One candidate at a time, PBEsol calculations in VASP 6.6.1 give the density of 12 crystals with the cubic perovskite structure that contain oxygen until one reaches 5.939 g/cm³, within 0.200 g/cm³.

For all candidates, the mean atomic mass is available beforehand:

<table>
<tr><th>candidate</th><th>mean atomic mass (u)</th></tr>
<tr><td>KNbO3</td><td>36.0</td></tr>
<tr><td>LiTaO3</td><td>47.2</td></tr>
<tr><td>LaAuO3</td><td>76.8</td></tr>
<tr><td>RbAsO3</td><td>41.7</td></tr>
<tr><td>LaAgO3</td><td>59.0</td></tr>
<tr><td>CaGeO3</td><td>32.1</td></tr>
<tr><td>KBiO3</td><td>59.2</td></tr>
<tr><td>NdCuO3</td><td>51.2</td></tr>
<tr><td>LaCoO3</td><td>49.2</td></tr>
<tr><td>PrVO3</td><td>48.0</td></tr>
<tr><td>CdPbO3</td><td>73.5</td></tr>
<tr><td>TaPbO3</td><td>87.2</td></tr>
</table>

The choice rests on earlier results for crystals with the cubic perovskite structure that contain oxygen. There, the density is mostly higher where the mean atomic mass is higher.

KBiO3 comes first, with a density of 6.550 g/cm³.

Above target, so NdCuO3 is chosen for its lower mean atomic mass of 51.2 u. It yields 7.913 g/cm³.

The rule of thumb fails for NdCuO3, whose result drifted from the target. More than mean atomic mass is at work. To bring the value down, the next candidate has a lower mean atomic mass: KNbO3 (36.0 u). It returns 4.719 g/cm³.

A straight line through the last two results puts the target at a mean atomic mass of about 41.8 u. Closest among those left is RbAsO3 (41.7 u), which gives 5.934 g/cm³.

That matches 5.939 g/cm³ within the tolerance, so this is the crystal.